The question to be answered is at which pressure the change in volume per atom of Si (Cmcm) reaches -5.8 %, within 0.4 %. It is answered by calculations with PET-MAD-S 1.6 in UPET. It is assumed that runs are possible at 2, 4, 6 and 8 GPa and at no other settings.

First, the calculation is carried out at 8 GPa. The result is -8.2 %.

The value from the first run, made at a limiting setting, is too low. The search is thus confined to one side, and 4 GPa is tried next, giving -4.6 %.

From a linear estimate based on the last two results, the target should be reached near 5.3 GPa. The run is therefore made at 6 GPa, the closest setting available, and -6.5 % is obtained.

No setting meets the tolerance. The neighbouring settings 4 GPa and 6 GPa give results on either side of -5.8 %, and the nearer of them, from 6 GPa, is -6.5 %. Linear interpolation between the two places the target at about 5.3 GPa.